Calculations with rSCAN, run in Quantum ESPRESSO, are used here to find the pressure that brings the effective hole mass of NaBr (rock salt) to 0.912 mₑ within 0.008 mₑ. The atoms sit where a prior relaxation with r2SCAN placed them. Not every setting is open to calculation. Runs can be carried out at 0, 1.5, 3 and 6 GPa only.

The search opens at 0 GPa, with a result of 1.014 mₑ. With the first run at a limit of the range and its value too high, the remaining candidates all lie on one side. Trying 1.5 GPa next gives 0.951 mₑ.

A linear estimate puts the target at about 2.4 GPa. With 3 GPa as the closest available setting, the calculation returns 0.907 mₑ. Close enough: the search is complete.